Which biaxial strain in the (001) plane gives WMo (CsCl type) a maximum zone-centre phonon frequency without LO shift of 179.4 cm⁻¹, within 0.5 cm⁻¹, is determined here by calculations with PBE in VASP 6.6.1. Runs could be performed at -0.75, 0, +0.75 and +1.5 % and at no other settings.

The search begins at 0 %, which gives 182.7 cm⁻¹. Too high as it stands, the result leaves the direction open, so the next run is placed at +0.75 %. It gives 179.5 cm⁻¹. The result falls within the tolerance, which concluded the search.